**Screening lanthanum vacancies by defect formation energy**

The task: among 11 lanthanum vacancies, find one with a defect formation energy of 12.54 eV, within 0.50 eV. Each candidate is calculated in turn with PBE in the unnamed code.

We start from earlier calculations. They give the following outward shift of the neighbours for the candidates.

| candidate | crystal structure | defect | mean outward shift of neighbours (Å) |
|---|---|---|---|
| La5Sb3 | P6_3/mcm | La vacancy (8-fold site), cell of 31 atoms | 0.0 |
| La2Ti2O7 | Cmc2_1 | La vacancy (7-fold site), cell of 43 atoms | 0.2 |
| CaLaSn | P6_3/mmc | La vacancy, cell of 35 atoms | -0.1 |
| LaSb | rock salt | La vacancy, cell of 31 atoms | 0.0 |
| LaRh3B2 | P6/mmm | La vacancy, cell of 35 atoms | 0.0 |
| KLaTi2O6 | P4/mmm | La vacancy, cell of 39 atoms | 0.1 |
| La4InGe4Sn | P4/m | La vacancy, cell of 29 atoms | 0.0 |
| La6MgIn | Cm | La vacancy (site 4 of 6), cell of 23 atoms | -0.1 |
| La2Au5Pd5 | P-3m1 | La vacancy, cell of 35 atoms | 0.0 |
| LaAs | rock salt | La vacancy, cell of 31 atoms | 0.1 |
| La4BiSb3 | Pm-3m | La vacancy (next to 2 Bi and 4 Sb), cell of 31 atoms | 0.0 |

The choice is guided by earlier results. In lanthanum vacancies, a larger outward shift of the neighbours mostly comes with a higher defect formation energy.

For the La vacancy in La2Au5Pd5, the first candidate, the calculation gives 4.28 eV. The value is below the target. Next is the La vacancy in La2Ti2O7, with a larger outward shift of the neighbours of 0.2 Å. It gives 12.50 eV. It meets the tolerance. This crystal is the answer, found after two runs.